**Which of the crystals that contain boron meets the longitudinal speed of sound requirement**

Goal: pick, from 14 crystals that contain boron, a crystal with a longitudinal speed of sound of 4.06 km/s within 0.10 km/s. The longitudinal speed of sound comes from SevenNet-l3i5 runs in SevenNet 0.13.0, one candidate at a time. The mean atomic mass is known beforehand for each candidate:

| candidate | structure | mean atomic mass (u) |
|---|---|---|
| AlBN2 | R3m | 16.5 |
| LaB6 | Pm-3m | 29.1 |
| YCoNi3B | C222 | 55.8 |
| Hf2AlB2 | Cmmm | 81.1 |
| MnFe2NiB2 | Cmm2 | 41.2 |
| AlBAs2 | R3m | 46.9 |
| HfB2 | P6/mmm | 66.7 |
| TaNbB4 | Immm | 52.8 |
| Al2GaBAs4 | Cm | 54.3 |
| Cr8BC3 | P422 | 38.6 |
| MnFe2CoB2 | Cmm2 | 41.2 |
| Na4InBH8Cl2O8 | P-4m2 | 17.7 |
| FeNiMo4B4 | C2/m | 54.2 |
| CeIr3B | Pm-3m | 145.5 |

Earlier results for crystals that contain boron show that a higher mean atomic mass mostly goes with a lower longitudinal speed of sound. This guides the choice of the next candidate.

First, Na4InBH8Cl2O8 yields 4.74 km/s.

The result exceeds the target. We move to a higher mean atomic mass and take LaB6 (29.1 u), which yields 7.84 km/s.

Against expectation, LaB6 shifts the result away from the target. We conclude that mean atomic mass alone does not control it and continue. To bring the value down, we pick a crystal with a higher mean atomic mass, HfB2 at 66.7 u. It gives 6.47 km/s.

A straight line through the last two results puts the target at a mean atomic mass of about 132.8 u. The closest remaining candidate is CeIr3B, at 145.5 u, and it gives 4.01 km/s.

That value meets the target, which identifies this crystal and ends the search.